### Selection by maximum zone-centre phonon frequency without LO shift among crystals of space group Immm

Of 13 crystals of space group Immm, the one whose maximum zone-centre phonon frequency without LO shift equals 248.2 cm⁻¹ to within 20.0 cm⁻¹ is to be identified. Calculations are done singly, with PET-OMat-S using UPET 0.3.1.

The mean nearest-neighbour distance of each candidate is known from earlier calculations and is listed below.

```
candidate   mean nearest-neighbour distance (Å)
Zr3CN2                                    2.308
NiCuAu2Sn2                                2.697
TaNb2C3                                   2.235
Ru2MoSi6                                  2.507
Ta3Nb2C5                                  2.237
Y2ScN3                                    2.355
K4AgCl5                                   3.030
AlIn5Sb6                                  3.079
Co2NiCuSn2                                2.548
AlCo2Ir                                   2.508
Ta2NbV2C5                                 2.164
Ni3Pd2                                    2.496
Sc2InN3                                   2.249
```

Among crystals of space group Immm, a larger mean nearest-neighbour distance has in earlier results mostly gone with a lower maximum zone-centre phonon frequency without LO shift, and the selection is made accordingly.

1. The first calculation, for TaNb2C3, yielded 608.7 cm⁻¹.
2. The value lies above the target. The next calculation was for NiCuAu2Sn2, which has a larger mean nearest-neighbour distance (2.697 Å), and the result was 178.2 cm⁻¹.
3. A linear estimate from the last two results placed the target at a mean nearest-neighbour distance of about 2.622 Å. The nearest candidate left was Co2NiCuSn2 (2.548 Å), which gave 238.7 cm⁻¹.

The result matches the target of 248.2 cm⁻¹, so this is the crystal that was looked for. The search took three runs.